**Finding the strain along [0001] under uniaxial stress that gives Ga4TeSe3 (P3m1) a chosen minimum direct gap**

The question here is at which strain along [0001] under uniaxial stress the minimum direct gap of Ga4TeSe3 (P3m1) reaches 0.487 eV, to within 0.006 eV. We answer it with PBE+D3(BJ) calculations in GPAW. The calculations can only be run at the following settings: -0.5, 0, +0.5 and +1 %.

Our first calculation is at 0 %. The result is 0.442 eV.

The result lies below the target, but from a single run the right direction is unknown. A run at +0.5 % gives 0.484 eV.

That is close enough to the target of 0.487 eV, and no further runs were needed. In total the search took two runs.